For Hf3GeSn4N8 (Pm), the volume per atom should reach 15.39 Å³, give or take 0.01 Å³. The setting varied is the biaxial strain in the (100) plane, and each run uses LDA in VASP. Runs are available only at the following settings: -0.5, 0, +0.5 and +1 %.

The first calculation is done at +0.5 % and comes out at 15.56 Å³. At this point the value is too high. We know that stretching a crystal usually gives it more volume. Following that, the next choice is -0.5 %, and the result is 15.39 Å³. That is within the tolerance of the target, so the search ends after two runs in total.